# Search for the biaxial strain in the (111) plane at which Sr2NiWO6 (Fm-3m) reaches a target mean nearest-neighbour distance

This section describes a search for the biaxial strain in the (111) plane that brings the mean nearest-neighbour distance of Sr2NiWO6 (Fm-3m) to 2.085 Å, with a tolerance of 0.001 Å. All runs use PBEsol in GPAW. Calculations can be performed only at -2.4, -1.6, -0.8 and 0 %.

The search is started at 0 %, where 2.095 Å is found. The next setting is -0.8 %, since the value so far is too high and stretching a crystal usually moves its atoms apart. The run with -0.8 % returns 2.087 Å. Since the last change brought the value closer but not yet to the target, a run at -1.6 %, beyond the previous setting, is carried out and yields 2.080 Å. Neither -1.6 % nor -0.8 % gives a result within the tolerance, although the target of 2.085 Å lies between their results and no setting exists between them. The nearest result is 2.087 Å, obtained for -0.8 %. By straight-line interpolation, the target would be reached at about -1.03 %.